Which of 9 crystals that contain nitrogen has an effective electron mass of 0.22 mₑ, within 0.02 mₑ? I calculate the effective electron mass with PBE in GPAW 26.7.0, one candidate at a time. For the structures themselves I relied on a prior relaxation with PBEsol.

From earlier calculations I already know the minimum direct gap of each candidate:

```
candidate	minimum direct gap (eV)
ZnGeN2 (Pna2_1)	1.915
Li4LaNbN4 (P2/m)	0.962
Al7InN8 (P3m1)	1.459
Sc5GaN6 (P-6m2)	1.573
ScAl2N3 (I-4m2)	2.461
AlGaB2N4 (Cm)	4.008
AlNO4 (P2_1)	5.785
ZrSi5N8 (Pm)	2.760
ZnSiN2 (R3m)	0.736
```

Earlier results for crystals that contain nitrogen show that those with a larger minimum direct gap mostly have a larger effective electron mass. I use this to guide my choice. My first calculation is for Al7InN8, and it gives 0.48 mₑ. That is too high, so I turn to a crystal with a smaller minimum direct gap: ZnSiN2, whose minimum direct gap is 0.736 eV. It gives 0.23 mₑ. This crystal meets the requirement, so no further candidates need to be checked.